For NbV2RuO8 (Cm), the question was at which strain along [001] under uniaxial stress its volume per atom would equal 12.001 Å³, within 0.006 Å³. It was answered with PBEsol calculations run in VASP. Only 0, +0.75, +1.5 and +2.25 % were available as settings for the runs.

The search began at 0 %, which gave 11.960 Å³. At this point the result was too low. It is known that stretching a crystal usually gives it more volume, so the search moved to +0.75 %. This gave 11.999 Å³. That value was close enough to 12.001 Å³, and the search stopped there, having taken two runs.